Finding the strain along [1-100] under uniaxial stress that gives Ta3AlC2 (P6_3/mmc) a chosen density

At which strain along [1-100] under uniaxial stress does the density of Ta3AlC2 (P6_3/mmc) reach 12.22 g/cm³, within 0.01 g/cm³? Calculations with PBE in VASP answer this. Calculations are available only at -2, -1, 0, +1 and +2 %.

A first calculation at 0 % yields 12.28 g/cm³. So far the value was too high. The search moved to +1 % because stretching a crystal usually lowers its density. This run gave 12.22 g/cm³. The result lies within the tolerance. No further runs were needed.